## Tuning the mean nearest-neighbour distance of MgS (rock salt) by pressure

To pin down the pressure at which MgS (rock salt) had a mean nearest-neighbour distance of 2.491 Å, within 0.006 Å, a series of PW91 runs was made in Quantum ESPRESSO. Only a fixed set of settings was available for the simulations: 0, 5, 10 and 15 GPa.

A first calculation at 10 GPa yielded 2.523 Å.

The value so far was too high. Since pressure usually brings the atoms closer together, the next run used 15 GPa, which gave 2.489 Å.

This result fell within the tolerance, so no further runs were needed. In all, the search took two runs.